The film height of GeSnSb4Te8 (single layer) is to be brought to 10.928 Å, within 0.006 Å, by adjusting the strain along a shortest lattice vector under uniaxial stress. Each run is a PET-MAD-S 1.6 calculation in UPET. The available runs are limited to the settings -1, 0, +1 and +2 %.

Starting at -1 %, one obtains 11.012 Å. At the extreme setting used first, the value was too high. This leaves only the settings on one side to be tried. The run at 0 % gives 10.970 Å.

Linear estimation from the last two runs suggests +1.0 %. Taking the nearest available setting, +1 %, one obtains 10.928 Å. That result lies within the tolerance, and the search is complete.

The complete sequence of runs is tabulated below.

| strain (%) | height (Å) |
|---|---|
| -1 | 11.012 |
| 0 | 10.970 |
| 1 | 10.928 |